The aim is to find the pressure at which the lattice parameter a of NbRu3O8 (Cmmm) reaches 6.6215 Å, within 0.0040 Å. This is determined by calculations with GFN1-xTB in tblite 0.8.0. Calculations are available only at the following settings: 0, 2, 4 and 6 GPa.

An initial calculation at 0 GPa yields 6.6773 Å. The present value is too high. As pressure usually shortens the lattice parameters, the appropriate next setting is 2 GPa. The calculation at this setting gives 6.6488 Å. On a linear estimate from the last two runs, the target lies near 3.9 GPa. The closest setting available is 4 GPa, and the result there is 6.6210 Å. This is sufficiently close to 6.6215 Å, and the search concludes at this point.